At what share of Se replaced by S does the lattice parameter a of Na6ZnSe4 (P6_3mc) reach 8.881 Å, within 0.007 Å? Calculations with r2SCAN in VASP 6.6.1 answer this. Runs are possible only at 0, 25, 50, 87.5 and 100 %.

At 100 %, the result is 8.866 Å.

The result is too low, and the first run sat at the edge of the range. So only one direction is left. Running 87.5 % gives 8.902 Å.

No setting meets the target of 8.881 Å. The neighbouring settings 87.5 % and 100 % bracket it, but neither result is within the tolerance. The closer one is 100 %, with 8.866 Å. A straight line between the two results reaches 8.881 Å at about 95 %.